The task is to find the pressure at which CdAg (CsCl type) has a Drude plasma energy of 9.312 eV, to within 0.003 eV. Calculations with PBEsol, run in VASP, are used for this. For this question, the available settings are 0, 1.5, 3 and 6 GPa only.

A first calculation at 0 GPa gives 9.239 eV. An extreme setting was used first, and the value it produced is below the target. Because no setting lies further out, the search proceeds inward to 3 GPa, which gives 9.310 eV. The target is reached within the tolerance after two runs, and the search ends here.